**A wanted transverse strain for AlN (wurtzite) by adjusting the strain along [11-20] under uniaxial stress**

At which strain along [11-20] under uniaxial stress does the transverse strain of AlN (wurtzite) reach 0.551 %, within 0.060 %? Runs with MEAM in LAMMPS 22 Jul 2025 answer this. The available settings are -1.5, -0.75, +0.75 and +1.5 %. No other setting can be run.

The search begins at -0.75 %, with a result of 0.272 %. It is known that a crystal that is stretched in one direction usually shrinks across it. Because the current value is too low, the next run used -1.5 % and obtained 0.535 %. That result is within the tolerance, and the search stops after two runs.